Search among crystals of space group Pm for a crystal with a set density of states near the Fermi level

The question addressed is which of 10 crystals of space group Pm has a density of states near the Fermi level of 0.14 states/eV per atom, within 0.01 states/eV per atom. The density of states near the Fermi level is calculated one candidate at a time with AM05 in VASP. The mean nearest-neighbour distance of each candidate, as known from earlier calculations, is listed in the following table.

| candidate | mean nearest-neighbour distance (Å) |
|---|---|
| Ta2WCN2 | 2.0693 |
| SiC | 1.7363 |
| VCrB7C | 1.7888 |
| Ni3PtGe4 | 2.3656 |
| Ta2NbCN2 | 2.0816 |
| NiPtIr2Si4 | 2.3732 |
| HfTi2MoSi4 | 2.4766 |
| Ni3PtSi4 | 2.2981 |
| Al4Ni3Pt | 2.4279 |
| HfTi2WSi4 | 2.4759 |

The selection is guided by a trend seen in earlier results for crystals of space group Pm: where the mean nearest-neighbour distance is larger, the density of states near the Fermi level is mostly higher as well.

A first calculation was made for Al4Ni3Pt, giving 0.35 states/eV per atom. Since the result was too high, Ta2WCN2 was chosen next for its smaller mean nearest-neighbour distance of 2.0693 Å. A value of 0.15 states/eV per atom was obtained. The target of 0.14 states/eV per atom is met by this crystal, so the search is ended here.